Here is how I found the pressure at which Al2Ru (I4/mmm) has a lattice parameter c of 8.286 Å, to within 0.010 Å. All runs were done with LDA in VASP 6.6.1. I should add that I can only run the calculations at 0, 5, 10, 15 and 20 GPa and at nothing in between.

My starting point was 0 GPa, and the result there was 8.365 Å. The value so far was too high, and since pressure usually shortens the lattice parameters, the next setting had to lie on the side that corrects this. I chose 5 GPa, which gave 8.291 Å. Since this lies within the tolerance, the search was complete after two runs.